We search for the biaxial strain in the (001) plane that brings the mean nearest-neighbour distance of FeCoB (Ima2) to 2.1340 Å. The tolerance is 0.0010 Å. All runs use MACE-MPA-0 in MACE 0.3.16. The runs are limited to -0.75, 0, +0.75 and +1.5 %.

The first run, at 0 %, gives 2.1234 Å. The current value is too low. The next setting follows from physics, because stretching a crystal usually moves its atoms apart. We choose +1.5 %. It yields 2.1341 Å. The result lies within the tolerance. No further runs are needed.